This search goes through 8 films with (11-20) faces that contain germanium one at a time, calculating the work function with r2SCAN in the unnamed plane-wave code, until one reaches 3.261 eV within 0.060 eV.

For each candidate, the mean nearest-neighbour distance from earlier calculations is as follows:

| candidate | crystal structure | film | mean nearest-neighbour distance (Å) |
|---|---|---|---|
| Sr5Zn2Al3Ge5(11-20) | – | 11 Å, Zn at the surface | 2.701 |
| Si3GeSnC3(11-20) | P3m1 | 5.0 Å | 1.926 |
| VGe2(11-20) | P6_222 | 4.0 Å | 2.474 |
| Si13Ge2C5(11-20) | – | 8 Å, Ge at the surface | 1.999 |
| Si3Ge4C(11-20) | R3m | 9.4 Å | 2.212 |
| CuGeAsSe(11-20) | R3m | 5.9 Å | 2.374 |
| V2Ru3Ge2(11-20) | R3m | 4.1 Å | 2.367 |
| La3ScGe3(11-20) | P-6m2 | 4.7 Å | 2.832 |

Going by earlier results for films with (11-20) faces that contain germanium, candidates with a larger mean nearest-neighbour distance should mostly have a smaller work function, so the choice is made on that basis.

We began with CuGeAsSe(11-20), which gives 5.293 eV.

The value is too high, so the next candidate, La3ScGe3(11-20), has a larger mean nearest-neighbour distance (2.832 Å). It yields 2.825 eV.

The last two results, taken on a straight line, point to a mean nearest-neighbour distance near 2.751 Å. Next is Sr5Zn2Al3Ge5(11-20), closest at 2.701 Å. It gives 3.237 eV.

This crystal matches the target of 3.261 eV, and the search stops.